### Finding the share of Si replaced by Sn at which SiGe (wurtzite) reaches a given Young's modulus

At which share of Si replaced by Sn does SiGe (wurtzite) have a Young's modulus of 67 GPa, within 2 GPa? The calculations below, done with PET-OMAD-S in UPET, answer this. The available settings for runs are 0, 33.3, 50, 83.3 and 100 %, and no others.

Starting at 100 % gives 62 GPa. With the first run at the limit of the range giving a value that was too low, every remaining setting lies on one side of it. Next in line was 83.3 %, which gave 67 GPa. That is close enough to 67 GPa, so no further runs are needed.